### Which biaxial strain in the (010) plane gives Ba3ZrTi2O9 (Pmm2) the volume per atom I wanted

Here the goal is a volume per atom of 14.385 Å³ for Ba3ZrTi2O9 (Pmm2), to within 0.030 Å³, by adjusting the biaxial strain in the (010) plane. I did the calculations with MACE-MPA-0 in MACE. Runs are only possible at 0, +1, +2 and +3 %, so I'll stick to those.

At 0 % the first calculation gives 14.181 Å³.

So far the value is too low. We know that stretching a crystal usually gives it more volume, so the next setting I tried was +1 %. It gave 14.368 Å³. Since this is within the tolerance, I ended the search here.